We want to find, among 15 sheets that contain nickel, a crystal with an ionisation energy of 8.13 eV, allowing 0.10 eV either way. The ionisation energy is calculated one candidate after another with rev-vdW-DF2 in VASP.

From earlier calculations we have the band gap for each candidate. These values are shown below.

| candidate | form | band gap (eV) |
|---|---|---|
| NiPtO4 | 2 layers | 0.458 |
| NiCl2O8 | single layer | 1.469 |
| NiSnBr6 | 2 layers | 1.059 |
| Ni2BrCl3 | single layer | 0.740 |
| NiH2O2 | 4 layers | 0.829 |
| NiPbI4 | single layer | 0.551 |
| MnNi2Cl6 | 2 layers | 0.472 |
| CdNi2Br6 | single layer | 0.826 |
| CoNiBr4 | single layer | 0.000 |
| NiI2 | single layer | 0.161 |
| NiCl2 | 2 layers | 0.894 |
| V2NiO6 | 2 layers | 0.881 |
| TiNiCl6 | 2 layers | 1.189 |
| NiPO3 | single layer | 0.894 |
| NiO2 | single layer | 1.295 |

To guide the choice, we use what earlier results for sheets that contain nickel show, namely that a larger band gap usually comes with a higher ionisation energy.

The first candidate is CoNiBr4, and its ionisation energy comes out as 5.97 eV. This is too low, so we turn to a crystal with a larger band gap: NiPbI4, whose band gap is 0.551 eV. It gives 5.87 eV. With NiPbI4 the value moved the wrong way, which shows that the band gap is not the only thing that matters. We carry on. Since the result is too low, we choose TiNiCl6, whose band gap of 1.189 eV is larger. The calculation gives 7.02 eV. The value lies below the target, so the next candidate should have a larger band gap. We take NiCl2O8, with 1.469 eV, and obtain 8.11 eV. We have therefore found the crystal we were looking for, after four runs in total.